### Among crystals of space group Cm that contain arsenic: a crystal with a specified Young's modulus

This brief searches 8 crystals of space group Cm that contain arsenic for a Young's modulus of 64 GPa within 1 GPa. Candidates are calculated one by one with MACE-MPA-0 in MACE. Below is the mean nearest-neighbour distance of each candidate, taken from earlier calculations.

```
candidate       mean nearest-neighbour distance (Å)
AlGa2In2As5                                   2.516
In3SbAsP                                      2.642
AlGa2In2Sb2As3                                2.562
Ga3In2Sb2As3                                  2.579
In5As4P                                       2.640
Ga3SbAsP                                      2.448
Al3SbAsP                                      2.441
GaIn5AsN5                                     2.146
```

The choice is guided by earlier results for crystals of space group Cm that contain arsenic: where the mean nearest-neighbour distance is larger, the Young's modulus is mostly lower.

The search starts with Al3SbAsP, which gives 89 GPa.

Too high, so the search moves to a larger mean nearest-neighbour distance and takes In3SbAsP, with 2.642 Å. The result is 53 GPa.

The straight line through the two latest results meets the target at a mean nearest-neighbour distance near 2.581 Å. The next candidate, Ga3In2Sb2As3 (2.579 Å), returns 62 GPa.

A straight line through the last two results puts the target at a mean nearest-neighbour distance of about 2.565 Å. Of those left, AlGa2In2Sb2As3 comes nearest (2.562 Å) and gives 64 GPa.

The result is close enough to the target, and the search among crystals stops here.